## Finding the share of Nb replaced by Hf that gives Nb3B2 (P4/mbm) the lattice parameter a I want

The question is at which share of Nb replaced by Hf the lattice parameter a of Nb3B2 (P4/mbm) reaches 6.37 Å, within 0.01 Å, and mBEEF calculations in VASP 6.6.1 are used to find it. The calculations can only be done at 0, 16.7, 50, 83.3 and 100 %, not at values in between.

At 16.7 %, the first result is 6.21 Å. The value is below the target. With only one run there is no way to know which direction helps, so a second calculation at 50 % follows and yields 6.30 Å. From a straight line through the last two runs, the target should be met at around 76 %. The closest setting is 83.3 %, and it gives 6.36 Å. That is within the tolerance of the target, so the search stops here.

To keep track of everything, I have put all the runs in one table, in the order they were done.

```
share replaced (%)  a (Å)
16.7                 6.21
50                   6.30
83.3                 6.36
```